**Finding the biaxial strain in the (010) plane that gives YScTa2O8 (P2) a chosen band gap**

The aim is to find the biaxial strain in the (010) plane that brings the band gap of YScTa2O8 (P2) to 4.680 eV, to within 0.002 eV. Calculations use r2SCAN in VASP 6.6.1. The available settings are -0.75, 0, +0.75 and +1.5 %, and runs are limited to these.

At 0 %, the first result is 4.673 eV. That is too low, and one run does not show which way to go, so a second run follows at +1.5 %. It gives 4.574 eV. Since the value moved away, we try -0.75 % instead, which yields 4.679 eV. Since this falls within the tolerance, no further run is needed.